Strain along [010] under uniaxial stress and the band gap of LiSiNO (Pca2_1)

The aim is to find the strain along [010] under uniaxial stress at which LiSiNO (Pca2_1) has a band gap of 5.435 eV within 0.007 eV, using vdW-DF-C09 calculations in SIESTA 5.4.2. Runs are available only at -3.6, -2.4, -1.2 and 0 %.

The search starts at 0 %, where the value is 5.389 eV. With the first run at an end of the range and its result too low, the remaining candidates lie on one side. -2.4 % is run next and gives 5.481 eV.

From the last two runs, a straight line places the target at roughly -1.2 %, so the nearest available setting, -1.2 %, is run next and gives 5.437 eV. The result matches the target of 5.435 eV within the tolerance, so the search stops after three runs.